At what pressure does Pd (fcc) reach a mean nearest-neighbour distance of 2.7403 Å, to within 0.0010 Å? Calculations with PBEsol in Quantum ESPRESSO answer this. The runs are restricted to 0, 1.5, 3 and 6 GPa. No other settings can be used.

At 3 GPa, the first value obtained is 2.7311 Å.
As pressure usually brings the atoms closer together, and the result so far is too low, 1.5 GPa is tried next. It yields 2.7374 Å.
The last step went the right way but not far enough, so the next run is at 0 GPa, further on. It gives 2.7439 Å.
No setting meets the tolerance. The target of 2.7403 Å lies between the results for 0 GPa and 1.5 GPa, which are neighbours among the available settings, but neither is close enough. The nearer of the two is 1.5 GPa, at 2.7374 Å. A straight line between the two results reaches the target at about 0.8 GPa.